For HfAl2 (P6_3/mmc), the biaxial strain in the (0001) plane is varied until the strain normal to the plane reaches 0.85 % within 0.08 %. Each run is a PBE calculation in CP2K 2026.2. Results are available for -1.6, -0.8, +0.8 and +1.6 %, and nowhere in between.

First, at -0.8 %: 0.40 %. It is known that a crystal that is stretched in a plane usually gets thinner across it. With the current value too low, the next setting is -1.6 %, and it gives 0.81 %. With the target of 0.85 % met within the tolerance, the search ends.